**A search among crystals that contain vanadium for a given Young's modulus**

Which of 11 crystals that contain vanadium has a Young's modulus of 351 GPa, within 8 GPa? The Young's modulus is calculated for one candidate at a time, with PET-OMat-S in UPET.

Earlier calculations report the volume per atom for all candidates. The values are collected in the following table.

| candidate | volume per atom (Å³) |
|---|---|
| VMoGe4 (P2_1/m) | 15.8 |
| Ba2VNiO6 (P4/mmm) | 13.1 |
| VPt2 (Immm) | 14.7 |
| Ti3VAl6Ni2 (P2/m) | 14.5 |
| TiVMnFe (P4mm) | 12.4 |
| VRuSi (P-62m) | 13.7 |
| Ti2VSi3 (Amm2) | 14.1 |
| TaVTeSe7 (P1) | 23.0 |
| NbV3W2C3 (R3) | 12.1 |
| Zr2Ti2VN5 (R3m) | 10.5 |
| Hf4VN5 (R-3m) | 11.2 |

For crystals that contain vanadium, earlier results link the volume per atom and the Young's modulus. A larger volume per atom mostly means a lower Young's modulus. The choice of candidates follows this rule.

The search begins with TaVTeSe7. Its Young's modulus is 72 GPa.

The value falls short of the target. NbV3W2C3, whose volume per atom is smaller at 12.1 Å³, is calculated next. It gives 305 GPa.

Too low. A crystal with a smaller volume per atom is next. Zr2Ti2VN5 has 10.5 Å³ and gives 351 GPa.

This is the crystal we were looking for. No more candidates are needed.